What biaxial strain in the (010) plane gives CuSbSe2 (Pnma) the minimum direct gap we are after

To find the biaxial strain in the (010) plane at which CuSbSe2 (Pnma) has a minimum direct gap of 0.59 eV (within 0.01 eV), I did a series of PW91 runs with SIESTA. I should mention that I'm limited to -3, -2, -1 and 0 %, and runs at any other setting aren't possible.

A first calculation at 0 % came out at 0.65 eV.

The first run used a setting at one end of the range, and its result was too high. That leaves only the settings on one side, so I tried −1 % next, which gave 0.59 eV. That falls within the tolerance, so no further runs were needed.